### A worked search: shear modulus across crystals that contain gallium

Among 11 crystals that contain gallium, we look for a shear modulus of 25 GPa. Anything within 3 GPa will do. The shear modulus comes from MACE-MPA-0 calculations in MACE 0.3.16, done for one candidate after another. Earlier calculations give the mean nearest-neighbour distance of each candidate. They are listed below.

| candidate | mean nearest-neighbour distance (Å) |
|---|---|
| Li3AlGaInO6 (Cm) | 2.01 |
| ZnAlGa3CdO8 (Cm) | 1.93 |
| Sc3Ga4InO12 (C2/m) | 1.99 |
| AlGa2SbAs2 (I-4m2) | 2.52 |
| AlGa2In2Sb2As3 (Cm) | 2.56 |
| LiGaTe2 (R3m) | 2.63 |
| Ga6BiSbAs4 (Pmn2_1) | 2.54 |
| GaHgS2Cl (P2/m) | 2.52 |
| Ga6PN5 (P31m) | 2.01 |
| Ga2In2SiO8 (C2/m) | 1.87 |
| Sc5GaN6 (C2/m) | 2.22 |

We can use a trend seen in crystals that contain gallium. Those with a larger mean nearest-neighbour distance mostly have a lower shear modulus. We start with Li3AlGaInO6. The result is 70 GPa. Since the value exceeds the target, the next candidate should have a larger mean nearest-neighbour distance. This is AlGa2SbAs2, at 2.52 Å, which yields 29 GPa. From a straight line through the last two results, we expect the target near a mean nearest-neighbour distance of 2.57 Å. Among those left, AlGa2In2Sb2As3 is nearest, with 2.56 Å. There we get 25 GPa. This crystal is the one we were looking for.